# Search among crystals of space group P4/mmm for a target entropy at 298 K

Starting from 12 crystals of space group P4/mmm, candidates were calculated one by one with PBEsol in VASP to find one with an entropy at 298 K of 16.0 J/(K·mol of atoms), within 0.8 J/(K·mol of atoms). Values of the volume per atom were available from earlier calculations for all candidates. They are collected in the table below.

| candidate | volume per atom (Å³) |
|---|---|
| AgRu3 | 14.2 |
| HfTiC2 | 11.2 |
| Li4SeS | 16.3 |
| La2PTe | 29.7 |
| Y2AsP | 22.9 |
| CuRu | 12.6 |
| Al3Cu2Ru | 13.0 |
| LaYS2 | 22.5 |
| WMo3 | 15.4 |
| K4SeS | 34.9 |
| LaPbS2 | 25.3 |
| Na4SeS | 24.3 |

Candidates were chosen using a trend seen in earlier results for crystals of space group P4/mmm, where a larger volume per atom mostly came with a higher entropy at 298 K.

1. The search started from Li4SeS, which gave 22.4 J/(K·mol of atoms).
2. Since the value was too high, HfTiC2 was calculated next, as its volume per atom of 11.2 Å³ was smaller. The result was 16.3 J/(K·mol of atoms).

This crystal met the target of 16.0 J/(K·mol of atoms) and was therefore the one sought.